Searching among crystals of space group Fm-3m that contain oxygen for a given volume per atom

Which of 9 crystals of space group Fm-3m that contain oxygen has a volume per atom of 11.712 Å³, give or take 0.080 Å³? To answer this, we calculate the volume per atom of one candidate after another, using PBEsol in Quantum ESPRESSO. The mean atomic mass of every candidate is known in advance and is given in the following table.

| candidate | mean atomic mass (u) |
|---|---|
| Sr2LiReO6 | 46.4 |
| La2AlBiO6 | 61.0 |
| SrCaTi2O6 | 31.9 |
| Sr2NbAlO6 | 39.1 |
| BaGe2PbO6 | 58.6 |
| CaFe2GeO6 | 32.0 |
| SrCaHf2O6 | 58.1 |
| La2HfZnO6 | 61.8 |
| SrCaZr2O6 | 40.6 |

For crystals of space group Fm-3m that contain oxygen, earlier results suggest that a higher mean atomic mass mostly goes with a larger volume per atom. This trend helps us decide which candidate to try next. We start with SrCaHf2O6, whose volume per atom comes out as 13.539 Å³. The result lies above the target. Following the rule of thumb, we pick a crystal whose mean atomic mass is lower, namely Sr2NbAlO6 (39.1 u), and obtain 11.709 Å³. This matches the target of 11.712 Å³, so the search stops after two runs.